Here is how I searched 10 crystals of four elements for a band gap of 0.4 eV, within 0.1 eV. The runs used PBEsol in GPAW, one candidate at a time. Before these runs, the structures were relaxed with a different method, r2SCAN.

Each candidate's mean atomic mass was already available:

```
candidate           mean atomic mass (u)
ScPb2SbO6 (Fm-3m)                  67.71
LaYSc2O6 (R32)                     41.37
Ga2InAs2P (Imm2)                   72.51
InGaZnO4 (R3m)                     44.85
Pb6Te3SeS2 (Cm)                   147.42
Mg2Ge2Te3Se3 (Cm)                  81.36
CdPb2TeSe2 (Immm)                 135.39
Sr2ZrSnO6 (P4/mbm)                 48.12
ZnGaAsS (R3m)                      60.52
TaNbIn2O8 (P2)                     52.62
```

Earlier results for crystals of four elements show that those with a higher mean atomic mass mostly have a smaller band gap. I used that to pick the next candidate.

ZnGaAsS came first, with a result of 0.9 eV. That is too high, so I picked a crystal with a higher mean atomic mass: Ga2InAs2P, at 72.51 u. It gave 0.5 eV. This one fits, so I stopped here.